Goal: find the pressure at which the lattice parameter a of SrZrSnPbO6 (P4/mmm) reaches 4.143 Å, within 0.003 Å. Calculations with SevenNet-0 in SevenNet answer this. We can run at 0, 2.5, 5 and 7.5 GPa, nothing in between.

At 7.5 GPa the result is 4.103 Å. Pressure usually shortens the lattice parameters. With the current value too low, that points to 2.5 GPa, which gives 4.143 Å. The run at 2.5 GPa gives 4.143 Å, which meets the target. Total: two runs.